This search runs through 12 films that contain nickel, one calculation at a time, until one has a density of states near the Fermi level of 0.240 states/eV per atom, within 0.040 states/eV per atom. All calculations use PBEsol in VASP 6.6.1. Here is the mean nearest-neighbour distance for each candidate, as found in earlier calculations.

\begin{tabular}{lrrr}
\hline
candidate & crystal structure & film & mean nearest-neighbour distance (Å) \\
\hline
NaNiO2(100) & C2/m & 10.1 Å & 1.970 \\
Fe3Ni2(0001) & R-3m & 4.0 Å & 2.308 \\
Al3CoNi(010) & Imm2 & 7.3 Å & 2.406 \\
FeNi3(111) & Cu3Au type & 8.1 Å & 2.413 \\
HfNi(001) & Cmcm & 8.0 Å & 2.540 \\
Al3Ni2Ru(100) & Cmmm & 4.0 Å & 2.487 \\
NiPt(11-20) & WC type & 6.7 Å & 2.469 \\
NiSi(001) & Pnma & 13.8 Å & 2.259 \\
CoNi2Pt3(110) & P4/mmm & 7.5 Å & 2.540 \\
NiCu2Pt(110) & Pmm2 & 8.5 Å & 2.515 \\
NiCu2Ag(110) & P4mm & 3.8 Å & 2.413 \\
Al5CoNi4(110) & P4/mmm & 6.0 Å & 2.425 \\
\hline
\end{tabular}

The choice of candidates is guided by what earlier results show for films that contain nickel: a larger mean nearest-neighbour distance usually comes with a higher density of states near the Fermi level. The first candidate is NiCu2Pt(110), whose density of states near the Fermi level comes out at 1.105 states/eV per atom. The last result lies above the target, which calls for a smaller mean nearest-neighbour distance. The candidate NiSi(001), at 2.259 Å, yields 0.385 states/eV per atom. Too high, so we move to a smaller mean nearest-neighbour distance. The choice is NaNiO2(100), whose mean nearest-neighbour distance is 1.970 Å, and its result is 0.239 states/eV per atom. The target of 0.240 states/eV per atom has now been reached closely enough, and this crystal ends the search after three runs.